Calculations with r2SCAN in the unnamed plane-wave code are used to find the share of Se replaced by S at which SnSe2 (I-42d) has an electronic permittivity of 5.29, to within 0.06. Calculations are available for 0, 25, 50, 75 and 100 % only.

Starting at 25 %, a value of 5.93 is obtained.

Too high a value is obtained, so a second run is made at 75 % to establish the direction. The result is 5.31. The target is thus met within the tolerance after two runs.